# Setting the volume per atom of AlIn2N3 (P3m1) by adjusting the strain along [0001] under uniaxial stress

At what strain along [0001] under uniaxial stress does AlIn2N3 (P3m1) reach a volume per atom of 14.315 Å³, to within 0.005 Å³? Calculations with LAK in VASP answer this. The set of possible runs is fixed: 0, +0.5, +1 and +1.5 %.

The first run, at 0 %, gives 14.251 Å³. The current value is too low. It is known that stretching a crystal usually gives it more volume, so +1 % is the sensible next step. The run at +1 % gives 14.314 Å³. That is close enough to the target of 14.315 Å³, and the search stops after two runs.